Using VASP with PBEsol, we go through 12 crystals that contain niobium, one at a time, to find a mean nearest-neighbour distance of 2.18 Å within 0.01 Å. We already have the mean atomic mass for all candidates, as listed below.

| candidate | structure | mean atomic mass (u) |
|---|---|---|
| Sr3HfNb2O9 | P4/mmm | 51.41 |
| ZrNbN2 | P-3m1 | 53.04 |
| HfTiNb2C4 | R3m | 57.53 |
| Hf2TaNbWC5 | Cm | 87.47 |
| Li2NbCuO4 | P-6m2 | 29.29 |
| TiNb3O8 | P2/m | 37.88 |
| Nb3Cu4 | I4/mmm | 76.13 |
| LiNb2O4 | spinel | 36.68 |
| TaNbO4 | I4_1md | 56.31 |
| NbCo2SbS2 | Pmn2_1 | 66.11 |
| Hf2NbC3 | Immm | 80.99 |
| TaNb4N5 | Amm2 | 62.26 |

In earlier results for crystals that contain niobium, mean atomic mass and mean nearest-neighbour distance mostly rise together: a higher mean atomic mass tends to mean a larger mean nearest-neighbour distance.

First up is ZrNbN2. Its mean nearest-neighbour distance is 2.24 Å. That is too high, so the next candidate should have a lower mean atomic mass: Sr3HfNb2O9, with 51.41 u. It gives 2.18 Å. Sr3HfNb2O9 gives 2.18 Å, which meets the target of 2.18 Å. We needed two runs to get there.